Which of 9 crystals of three elements has a shear modulus of 17.42 GPa, within 3.00 GPa? We calculate the shear modulus one candidate at a time with PET-OMat-S in UPET.

The candidates and their volume per atom, as obtained in earlier calculations, are:

\begin{tabular}{lrr}
\hline
candidate & structure & volume per atom (Å³) \\
\hline
Al2CuIr & P6\_3mc & 14.8 \\
LaCeCu4 & F-43m & 17.9 \\
Al3Sb2As & I-4m2 & 27.9 \\
CoAgGe2 & Pmc2\_1 & 16.0 \\
Al4AsP3 & P-43m & 21.5 \\
NiCuRu & P3m1 & 12.3 \\
Cu6PtIr & P-6m2 & 12.7 \\
Cd3Pd3Sb2 & Pm & 20.4 \\
TaCo4Mo & F-43m & 12.3 \\
\hline
\end{tabular}

Earlier results for crystals of three elements show that a larger volume per atom mostly goes with a lower shear modulus, which guides the choice of candidates. Starting with CoAgGe2, we obtain a shear modulus of 33.30 GPa. Too high: the next candidate needs a larger volume per atom. LaCeCu4, at 17.9 Å³, yields 17.21 GPa. This is the crystal sought, and the search ends after two runs.